A search of films with (010) faces that contain oxygen for a given electron affinity

The task is to find, among 12 films with (010) faces that contain oxygen, one with an electron affinity of 6.93 eV ± 0.20 eV. Candidates are calculated one after another with r2SCAN in VASP. The following values of band gap come from earlier calculations on the candidates.

```
candidate        crystal structure    film  band gap (eV)
LiBO2(010)                  P2_1/c   8.7 Å           5.98
ScOF(010)                   P2_1/c   5.1 Å           3.09
NbAlO4(010)               P2_12_12   4.9 Å           2.95
NaHO(010)                   P2_1/m   8.4 Å           3.27
HfGeO4(010)                   Cmmm   9.9 Å           1.47
V2O5(010)                     Pmmn  17.5 Å           1.25
PbO2(010)                     Pbcn   8.9 Å           0.56
Sc2HfGeO7(010)                  Cm  13.2 Å           4.42
PbSO3(010)                  P2_1/m   8.0 Å           2.91
Ta2O5(010)                    Pmmn   6.5 Å           2.37
ScIn2Cu3O6(010)               C2/m   9.8 Å           0.87
Ba2TaBiO6(010)                C2/m   6.1 Å           3.41
```

In earlier results for films with (010) faces that contain oxygen, those with a larger band gap mostly had a smaller electron affinity. This trend is used to decide which candidate to try next.

1. Starting with NbAlO4(010), the calculated electron affinity is 3.85 eV.
2. The value is too low, so the search turns to a smaller band gap: PbO2(010), at 0.56 eV, gives 7.05 eV.

That is within the tolerance, so this is the crystal the search was meant to find.